This search looks among 10 crystals that contain gallium for one whose minimum direct gap is 1.426 eV within 0.090 eV, calculating candidates one by one with PBE in Quantum ESPRESSO 7.5. Before these calculations, the structures had been relaxed with LDA. Each candidate's mean atomic mass, already known, appears in the table below.

| candidate | structure | mean atomic mass (u) |
|---|---|---|
| Ga4SbP3 | Amm2 | 62 |
| GaN | wurtzite | 42 |
| AlGa2N3 | P3m1 | 35 |
| ScGaIn2O6 | R3 | 44 |
| GaAuC2O6 | R-3 | 39 |
| AlGa3P4 | Cm | 45 |
| Ga4AsP3 | Amm2 | 56 |
| AlGaSbAs | R3m | 73 |
| Ga7InN8 | P3m1 | 45 |
| AlGa2InO6 | R3 | 38 |

Previous results for crystals that contain gallium suggest that their minimum direct gap mostly falls as the mean atomic mass rises, being smaller where the mean atomic mass is higher. This relation guided which candidates were tried.

The first calculation, for AlGa2N3, yields 2.526 eV.

The result is above the target, so AlGa3P4, with a higher mean atomic mass of 45 u, is calculated next and gives 1.543 eV.

To bring the result down, we choose a crystal with a higher mean atomic mass, Ga4AsP3 at 56 u, which gives 1.407 eV.

That places it within the tolerance, and the search concludes after three runs.